We search for the share of Zn replaced by Mg that brings the Debye temperature of Zn3CdO4 (Amm2) to 396.58 K within 4.00 K, using PBEsol in VASP 6.6.1. The available runs cover 0, 33.3, 66.7 and 100 % and no settings in between.

The search begins at 0 %, which gives 304.93 K. The search opens at the extreme end of the range, and the result there is too low. That leaves settings on one side only. We run 33.3 % next and obtain 325.41 K. Progress is in the right direction but insufficient, so we push on to 66.7 %. This gives 352.16 K. The direction is right and the step too small. A run further on, at 100 %, yields 394.24 K. That result meets the tolerance, and the search ends after four runs.